We want the volume per atom of WS2 (R3m) to come to 26.7 Å³, within 0.4 Å³, and ask which share of S replaced by Te achieves this. The answer comes from rVV10 calculations in the unnamed code. The choice is restricted to 0, 33.3, 66.7, 83.3 and 100 %, since these are the only settings at which a run can be made.

At 83.3 %, the starting point, the result is 25.6 Å³. The value is too low, but from one run we cannot tell the direction. So we try 66.7 %, which gives 24.4 Å³. A straight line through the last two runs reaches the target at about 99 %. The nearest setting available is 100 %, which gives 26.8 Å³. That is close enough to the target of 26.7 Å³, so we stop.